Using UPET 0.3.1 with PET-OMat-S, runs at several settings were made to find the biaxial strain in the (110) plane at which the density of ZnO (zinc blende) is 5.63 g/cm³, within 0.01 g/cm³. Only the settings -4.5, -3, -1.5 and 0 % were available for the runs.

The first run, at 0 %, gives 5.45 g/cm³.

Physics gives a clear hint here: stretching a crystal usually lowers its density. With the value too low, the next setting to try was −3 %, and it produced 5.63 g/cm³.

As this falls within the allowed deviation from 5.63 g/cm³, the search stopped here, having taken two runs in total.